# Band gap of Si3N4 (P31c) as a function of strain along [0001] under uniaxial stress

Problem: at which strain along [0001] under uniaxial stress does the band gap of Si3N4 (P31c) reach 4.709 eV, within 0.010 eV? Calculations with PBE in SIESTA answer this. The crystal structures had been relaxed with PBEsol beforehand. Admissible settings: -0.8, 0, +0.8 and +1.6 %. No intermediate values can be computed.

The first run, at 0 %, gives 4.606 eV. Since the value is below the target and one run gives no direction, the next run is at +0.8 %. The result is 4.704 eV. The tolerance is met, so no further run is needed.